### Finding the pressure that gives In4SiO8 (C2/m) the wanted minimum direct gap

The goal is a minimum direct gap of 2.241 eV for In4SiO8 (C2/m), within 0.030 eV. We change the pressure and calculate the minimum direct gap with r2SCAN, using VASP. Only the settings 0, 4, 8, 12 and 16 GPa can be used for the runs.

The search starts at 0 GPa, with a result of 1.925 eV.

The result of the first run, at an end setting, is too low. This leaves settings on one side only. So 4 GPa is the next choice. It gives 2.102 eV.

A linear estimate from the last two runs gives about 7.1 GPa. The nearest setting available is 8 GPa. There we get 2.139 eV.

A straight line through the last two runs reaches the target at about 19.0 GPa. The nearest available setting is 16 GPa. It gives 2.335 eV.

We draw a straight line through the last two results. It meets the target at about 12.2 GPa. We run at 12 GPa, the closest setting we have, and get 2.187 eV.

No setting meets the tolerance. The neighbouring settings 12 GPa and 16 GPa give results on either side of 2.241 eV. The better of the two is 12 GPa, at 2.187 eV. Linear interpolation puts the target near 13.5 GPa.